Worked problem: a target longitudinal speed of sound among crystals of space group P2/m that contain platinum

Problem: which of 10 crystals of space group P2/m that contain platinum has a longitudinal speed of sound of 5.36 km/s, within 0.09 km/s? The longitudinal speed of sound is calculated with MACE-MPA-0 in MACE, one candidate at a time.

Given data: the mean nearest-neighbour distance of every candidate, taken from earlier calculations.

| candidate | mean nearest-neighbour distance (Å) |
|---|---|
| Co3PtTe4 | 2.64 |
| AlAgPt2W12 | 2.56 |
| Ni2Pt3Ru5 | 2.59 |
| CoNiPdPt | 2.65 |
| Al8CoNi4Pt | 2.43 |
| PdPt5Sn8 | 2.74 |
| Co2PtRuSi8 | 2.33 |
| NiAu2Pt | 2.76 |
| Cu2PdPtO4 | 1.98 |
| Al3Cu3AgPt5 | 2.64 |

Since earlier results for crystals of space group P2/m that contain platinum mostly pair a larger mean nearest-neighbour distance with a lower longitudinal speed of sound, this trend directs the search.

First comes Al8CoNi4Pt. Its longitudinal speed of sound is 6.38 km/s. The result lies above the target, so Co3PtTe4, whose mean nearest-neighbour distance is larger at 2.64 Å, is tried. It gives 3.83 km/s. A straight line through the last two results puts the target at a mean nearest-neighbour distance of about 2.51 Å. Of the crystals left, AlAgPt2W12 comes nearest (2.56 Å) and gives 4.84 km/s. Final answer: not found. The search aimed at 5.36 km/s and was guided by a rule which, with the results in hand, puts the required mean nearest-neighbour distance between 2.43 Å and 2.56 Å. Every untried candidate lies outside this range. Over the three runs, the closest result was 4.84 km/s, for AlAgPt2W12.